The question addressed here is at which biaxial strain in the (0001) plane the volume per atom of Zr2Ti2CN3 (R-3m) reaches 11.216 Å³, within 0.020 Å³, and it is answered by r2SCAN calculations in VASP. Calculations are available only at -0.75, 0, +0.75 and +1.5 %, so the answer can be given only in terms of these settings.

Starting at 0 %, the first run returns 11.003 Å³. The value obtained so far is too low, and since stretching a crystal usually gives it more volume, the next run was placed at +1.5 %, which gave 11.220 Å³. No further calculation is required, as this result already lies within the tolerance.